## A target elastic constant C33 among crystals of space group P-4m2

An elastic constant C33 of 614.32 GPa, within 1.00 GPa, is the target for a search among 10 crystals of space group P-4m2. Each candidate is calculated in turn with GFN1-xTB in tblite 0.8.0. Earlier calculations give the volume per atom of every candidate, as listed in the following table.

| candidate | volume per atom (Å³) |
|---|---|
| Al2AsP | 21.4 |
| SiGeC6 | 8.4 |
| In2AsP | 27.2 |
| Si5Sn3 | 25.7 |
| AlIn3P4 | 25.1 |
| Al3AsP2 | 21.5 |
| Ga3AlAs4 | 23.4 |
| Ga2AsP | 23.2 |
| AlGaIn2P4 | 23.8 |
| GaAlP2 | 21.9 |

For crystals of space group P-4m2, earlier results indicate that the elastic constant C33 is mostly lower where the volume per atom is larger. Candidates are chosen accordingly. The elastic constant C33 of Al3AsP2, taken first, comes out as 99.72 GPa. With the result too low, SiGeC6 is calculated next, as its volume per atom of 8.4 Å³ is smaller. The value obtained is 614.17 GPa. This result is close enough to 614.32 GPa, and the crystal is taken as the one sought. In total, two runs were made.